Question: which share of Zn replaced by Mg gives Zn6TeSe3S2 (Pm) an effective hole mass of 0.56 mₑ, to within 0.01 mₑ? Runs with VASP at the r2SCAN level settle it. We can run at 0, 16.7, 50, 83.3 and 100 % and at no other setting.

At 0 %, the starting value is 0.32 mₑ. Since the first run was already at an end of the range and came out too low, all remaining settings lie on one side. 50 % is next and gives 0.48 mₑ.

A linear estimate from the last two runs puts the target at about 75 %, so we run the closest setting, 83.3 %, and get 0.56 mₑ. The target, 0.56 mₑ, is met within tolerance, and the search ends.